Finding the biaxial strain in the (0001) plane that gives Na6BiP (R-3m) the wanted mean nearest-neighbour distance

At which biaxial strain in the (0001) plane does the mean nearest-neighbour distance of Na6BiP (R-3m) reach 3.059 Å, within 0.002 Å? I answer this question with PBEsol calculations in VASP. I can only run the calculation at the following settings: 0, +1.2, +2.4 and +3.6 %.

I begin at 0 %, which gives 3.020 Å. My result is too low at this point. Since stretching a crystal usually moves its atoms apart, the next setting should be +2.4 %. It gives 3.050 Å.

A straight line through the last two runs reaches the target at about +3.1 %. The nearest setting available is +3.6 %, which gives 3.059 Å. This result lies within the tolerance of the target value, so no further run is needed.